The task is to find which of 11 crystals of space group I4/mmm has a Young's modulus of 43.98 GPa, within 10.00 GPa. The Young's modulus is calculated for one candidate at a time, with PBE in the unnamed code. The table below shows the volume per atom for each candidate. These values come from earlier calculations.

<table>
<tr><th>candidate</th><th>volume per atom (Å³)</th></tr>
<tr><td>Sc3In2N5</td><td>12.12</td></tr>
<tr><td>Al2Co</td><td>12.90</td></tr>
<tr><td>Cs2RbF3</td><td>27.10</td></tr>
<tr><td>Be12Co</td><td>8.05</td></tr>
<tr><td>SrCa2F6</td><td>14.87</td></tr>
<tr><td>Sc3Al2N5</td><td>10.42</td></tr>
<tr><td>ZrAl3</td><td>17.47</td></tr>
<tr><td>Y2ScBN4</td><td>12.62</td></tr>
<tr><td>Sc3Ga2N5</td><td>10.87</td></tr>
<tr><td>Y2ScInN4</td><td>13.62</td></tr>
<tr><td>BaMnBiAs</td><td>28.91</td></tr>
</table>

The candidates are crystals of space group I4/mmm. For such crystals of space group I4/mmm, earlier results link a larger volume per atom with a lower Young's modulus in most cases. The choice relies on this link. First candidate: Y2ScBN4. The calculation gives 202.12 GPa. The result is above the target. So a crystal with a larger volume per atom comes next: ZrAl3, at 17.47 Å³. It yields 198.53 GPa. The result is too high. Next comes Cs2RbF3, with a larger volume per atom of 27.10 Å³. Its value is 26.59 GPa. In total, three runs were made. None produced the wanted crystal. Judging by the results and the guiding rule, the volume per atom sought lies between 17.47 Å³ and 27.10 Å³. No remaining candidate has a volume per atom in that span. The closest value, 26.59 GPa, belongs to Cs2RbF3.